Tuning the density of BAsO4 (I-4) through the biaxial strain in the (001) plane

We now ask at which biaxial strain in the (001) plane the density of BAsO4 (I-4) reaches 3.678 g/cm³, to within 0.010 g/cm³, and we answer this with calculations using PBE+D3(BJ) in CP2K 2026.2. The only settings at which we can run the calculation are -3, -1.5, 0, +1.5 and +3 %.

The first run, at 0 %, gives 3.610 g/cm³. We know that stretching a crystal usually lowers its density. With the current value too low, this points us toward −1.5 %, and the run there gives 3.673 g/cm³. The result therefore lies close enough to the target of 3.678 g/cm³, and we stop after two runs.